This search varies the biaxial strain in the (0001) plane for AlGa2As2P (P3m1). The target is a strain normal to the plane of -0.5 %, give or take 0.1 %. The calculations use MACE-MPA-0 in MACE. We can run at -1, -0.5, +0.5 and +1 %. No other settings are possible.

A run at -0.5 % comes first. It gives 0.3 %. The value so far is too high. We know that a crystal that is stretched in a plane usually gets thinner across it. This points to +1 % as the next setting. It gives -0.6 %. This result meets the target. The search stops after two runs.